# Selecting one of the crystals that contain phosphorus by its band gap

With GLLB-SC in GPAW 26.7.0, 10 crystals that contain phosphorus are calculated one at a time until a band gap within 0.050 eV of 2.218 eV is found. The crystal structures had been relaxed beforehand with PBE.

Below is the known mean atomic mass of every candidate.

```
candidate,structure,mean atomic mass (u)
Al2SbP,R3m,51.67
BP,zinc blende,20.89
Ga3AsP2,I-4m2,57.67
Ga4SbAsP2,Pmm2,67.19
Al3As2PO12,C2,25.21
Al2GaInP4,Cm,45.30
AlGa2InP4,Pm,50.64
Mg2PBr,R3m,39.87
Ga4AsP3,Amm2,55.84
MgSiP2,I-42d,28.58
```

The choice is guided by earlier results for crystals that contain phosphorus: in most of them, a higher mean atomic mass is accompanied by a smaller band gap. Candidate 1: Al2SbP. Result: 1.240 eV. Below target. Next: Al2GaInP4, lower mean atomic mass (45.30 u). Result: 2.193 eV. The result matches the target of 2.218 eV, so this crystal is the one looked for, found after two runs.